Which of 9 crystals with the cubic perovskite structure has a volume per atom of 36.9 Å³, within 0.9 Å³? The volume per atom is calculated with r2SCAN+rVV10 in the unnamed code, one candidate at a time.

Known mean atomic mass of each candidate:

\begin{tabular}{lr}
\hline
candidate & mean atomic mass (u) \\
\hline
BaTiO3 & 46.6 \\
CaAgI3 & 105.7 \\
LaAlS3 & 52.4 \\
AgHgF3 & 73.1 \\
NaHgI3 & 120.9 \\
NaHgBr3 & 92.7 \\
RbCdI3 & 115.7 \\
CaCuI3 & 96.9 \\
MgSiS3 & 29.7 \\
\hline
\end{tabular}

Among crystals with the cubic perovskite structure, a higher mean atomic mass has mostly gone with a larger volume per atom in earlier results, and the choice follows this.

Start with CaCuI3: 32.4 Å³. The result is too low. CaAgI3, with the higher mean atomic mass of 105.7 u, follows and gives 37.2 Å³. So this crystal is the one sought.